# Adjusting pressure to reach a chosen lattice parameter a in GaN (wurtzite)

Aim: find the pressure at which the lattice parameter a of GaN (wurtzite) reaches 3.143 Å, within 0.003 Å. Calculations with Tersoff in LAMMPS answer this. Runs are possible only at 0, 4, 8 and 12 GPa.

Start at 0 GPa. The run gives 3.181 Å.

The value is too high. We know that pressure usually shortens the lattice parameters. So we move to 4 GPa. The result is 3.161 Å.

Drawing a straight line through the last two results points to about 7.6 GPa. The next run is at 8 GPa, the nearest possible. It gives 3.144 Å.

The target 3.143 Å is met within the tolerance. The search ends here.